# A crystal with a given band gap among crystals of two elements

This section looks for a band gap of 0.7 eV among 11 crystals of two elements, with a tolerance of 0.1 eV. Calculations use LDA+SOC in VASP 6.6.1 and are done one by one. The candidates and their known mean atomic mass are listed here.

| candidate | mean atomic mass (u) |
|---|---|
| AlSb (R-3m) | 74 |
| PbS2 (P4_2/nmc) | 90 |
| ZnTe (zinc blende) | 96 |
| CaSe (rock salt) | 60 |
| Li2Se (antifluorite) | 31 |
| BP (zinc blende) | 21 |
| SnS2 (P4_2/nmc) | 61 |
| NbRu (CsCl type) | 97 |
| GeS2 (P4_2/nmc) | 46 |
| SiS2 (P4_2/nmc) | 31 |
| AuSn2 (R-3m) | 145 |

The choice is guided by earlier results for crystals of two elements. In these, the band gap is mostly smaller where the mean atomic mass is higher. AlSb is calculated first. The band gap is 0.0 eV. This is too low. A crystal with a lower mean atomic mass is next: Li2Se, with 31 u. It gives 2.6 eV. The linear estimate for the mean atomic mass is about 62 u. SnS2 comes closest among the remaining candidates, at 61 u. Result: 0.7 eV. This crystal matches the target. No further candidates are needed.